We want the strain along [100] under uniaxial stress at which SiGe7 (Cm) has a mean nearest-neighbour distance of 2.441 Å, give or take 0.001 Å, and find it with rSCAN in VASP 6.6.1. We can run calculations at 0, +0.75, +1.5 and +2.25 % and at no other settings.

At +0.75 %, the first value obtained is 2.437 Å. The value so far is too low. Since stretching a crystal usually moves its atoms apart, the next run moves to +2.25 %, which gives 2.444 Å.

Drawing a straight line through the last two results puts the target at roughly +1.61 %. We therefore run at +1.5 %, the closest setting available, and get 2.441 Å. That is close enough to the target of 2.441 Å, and the search stops after three runs.

The runs mentioned on this page are tabulated below in the sequence they were done.

```
strain (%)	mean nearest-neighbour distance (Å)
0.75	2.437
2.25	2.444
1.5	2.441
```